# Matching a wanted mean nearest-neighbour distance within crystals that contain hafnium

This section describes a search over 12 crystals that contain hafnium. The target is a mean nearest-neighbour distance of 2.1514 Å, with a tolerance of 0.0100 Å, and each mean nearest-neighbour distance is computed with MACE-MPA-0 in MACE 0.3.16, one candidate at a time.

We start from the known mean atomic mass of each candidate, listed here.

```
candidate             mean atomic mass (u)
HfSi3Ge2C2 (P3m1)                     54.0
KYHf2O6 (Fm-3m)                       58.1
Hf2TiC2O (I4/mmm)                     74.1
HfC (rock salt)                       95.3
Hf5TiC2N4 (P-3m1)                     85.0
Ba2Ca2Hf3TiO12 (P-4)                  56.5
Hf2NbVO8 (C222)                       52.4
Hf5GeN8 (F-43m)                       76.9
Zr4HfN5 (I4/m)                        61.3
HfTiCr2N4 (P2/m)                      48.3
ZrHfV2Si4 (Pmm2)                      60.5
Hf5Al2C3 (R-3m)                       98.2
```

For crystals that contain hafnium, earlier calculations show that the mean nearest-neighbour distance is mostly larger where the mean atomic mass is higher. We made use of this trend when choosing candidates. Our first candidate, Hf2NbVO8, gives a mean nearest-neighbour distance of 2.0260 Å. The last result falls short, so we go to ZrHfV2Si4, where the mean atomic mass is higher (60.5 u). The calculation gives 2.5441 Å. A linear estimate from the last two results gives a mean atomic mass of about 54.4 u. The closest remaining candidate is HfSi3Ge2C2, at 54.0 u. It gives 2.1499 Å. That matches the target of 2.1514 Å, and the search stops after three runs.